## On the pressure required for a given volume per atom of In8Te6SeS (Cmm2)

The aim is to find the pressure at which the volume per atom of In8Te6SeS (Cmm2) equals 29.39 Å³, within a tolerance of 0.20 Å³. The calculations use r2SCAN+rVV10 in VASP. The set of settings at which calculations were possible is limited to 0, 1.5, 3 and 4.5 GPa.

At 0 GPa, the initial run yields 31.01 Å³.

The value obtained so far is too high. Since pressure lowers the volume per atom, the next run uses 1.5 GPa, which gives 29.36 Å³.

The result is therefore within the tolerance, and the search concludes.